Aim: a crystal among 14 crystals of four elements with an effective hole mass of 2.414 mₑ, within 0.080 mₑ. Method: PBEsol in CP2K 2026.2, one candidate at a time. For the structures, I used those obtained earlier by relaxation with PBE.

From earlier calculations I already have the band gap for every candidate:

| candidate | structure | band gap (eV) |
|---|---|---|
| CsCrP2Se7 | C2 | 0.73 |
| Si4GeSnN8 | Pm | 2.78 |
| MgZnSi2O6 | R3 | 4.10 |
| ScGaInN3 | C2/m | 1.67 |
| Al5GaAs5P | Pm | 1.17 |
| Li2GeSeS2 | Cc | 1.81 |
| HfSi4GeN8 | Pm | 2.59 |
| YSc2In2N5 | R3m | 0.67 |
| YSc2GaN4 | R3m | 0.47 |
| Sc2Al3BN6 | P3m1 | 2.17 |
| Lu2TaNbO8 | P2 | 3.67 |
| CsLuTi2O6 | Amm2 | 2.71 |
| ScInSi2O7 | C2 | 3.31 |
| RbAgAu6S4 | Cm | 0.92 |

In earlier results for crystals of four elements, the ones with a larger band gap have mostly shown a larger effective hole mass. This guides which candidate I try next.

For the first candidate, RbAgAu6S4, the result is 1.761 mₑ. Since the result falls short of the target, I choose ScGaInN3, with a larger band gap of 1.67 eV. It yields 0.521 mₑ. With ScGaInN3, the value moved away from the target. This shows that the band gap is not the only thing that counts. I continue. Since the result falls short of the target, I choose Lu2TaNbO8, with a larger band gap of 3.67 eV. It yields 2.132 mₑ. A straight line through the last two results puts the target at a band gap of about 4.02 eV. Among the remaining candidates, MgZnSi2O6 comes nearest (4.10 eV). It gives 2.417 mₑ. This crystal is the one I was looking for, so the search ends here.